Which crystal should we pick? The candidates are 10 films that contain hydrogen. The goal is an ionisation energy of 6.13 eV, within 0.09 eV. We compute the ionisation energy of each candidate separately, with r2SCAN in VASP. Before these calculations, each structure was relaxed with PBEsol.

Earlier calculations give the band gap of each candidate. They are listed below.

| candidate | crystal structure | film | band gap (eV) |
|---|---|---|---|
| YbH2(110) | Pnma | 8.9 Å | 3.480 |
| LaH2F(11-20) | P6/mmm | 4.1 Å | 3.680 |
| AlHO2(010) | Pnma | 7.1 Å | 4.601 |
| Rb2CaH3Br(001) | – | 15 Å, Br at the surface | 4.093 |
| BaH2(001) | Pnma | 11.6 Å | 2.994 |
| BaAlAgH6(110) | F-43m | 10.8 Å | 1.014 |
| Ca2OsH6(111) | Fm-3m | 16.5 Å | 3.099 |
| PbHCl(11-20) | P6_3/mmc | 7.8 Å | 1.331 |
| BaHCl(100) | – | 9 Å, Ba at the surface | 4.086 |
| Sr2Ca2H7Br(010) | – | 14 Å, Br at the surface | 3.590 |

Among films that contain hydrogen, a larger band gap mostly goes with a higher ionisation energy. This guides our choice.

We start with BaH2(001). The result is 3.82 eV.

To bring the value up, the next candidate has a larger band gap: AlHO2(010) (4.601 eV). The result is 6.82 eV.

A linear estimate from the last two results points to a band gap near 4.231 eV. The closest remaining candidate is Rb2CaH3Br(001), with 4.093 eV. Its result is 6.14 eV.

We have found the crystal we were looking for. The search is over.